**Looking for the right Debye temperature among crystals that contain titanium**

The question is which of 12 crystals that contain titanium reaches a Debye temperature of 249.80 K, give or take 20.00 K. Each candidate gets its own PBEsol calculation in the unnamed code.

For guidance, this is the known mean atomic mass of each candidate:

\begin{tabular}{lrr}
\hline
candidate & structure & mean atomic mass (u) \\
\hline
Ti2SnPbO6 & I4mm & 51.76 \\
Ti3CrN4 & Pm-3m & 31.45 \\
BaTiSe3 & cubic perovskite & 84.42 \\
BaTiS3 & cubic perovskite & 56.28 \\
TiSi2 & Fddd & 34.68 \\
TiTaMo2Si4 & Pmm2 & 66.63 \\
Ti3WSi2Ge2 & Pmmm & 66.11 \\
Ti3TaSi2Ge2 & Pmmm & 65.75 \\
TiNbAl12W2 & Pmmm & 52.01 \\
BaSrTi2O6 & R3m & 41.67 \\
Ba2TiSnO6 & Fm-3m & 53.72 \\
TiVN & P4/nmm & 37.61 \\
\hline
\end{tabular}

In crystals that contain titanium, the trend from earlier results is that the Debye temperature is mostly lower where the mean atomic mass is higher. We'll let that guide the choice.

First up is BaTiS3: 367.95 K. Too high. Next is Ti3WSi2Ge2, whose mean atomic mass is higher at 66.11 u, and it gives 392.15 K. So Ti3WSi2Ge2 took us further from the target, even though mean atomic mass said otherwise. Mean atomic mass is only a rough guide, and the search continues. Since the result is above the target, we pick BaTiSe3 with its higher mean atomic mass of 84.42 u. That gives 259.16 K. So this is the crystal we were looking for.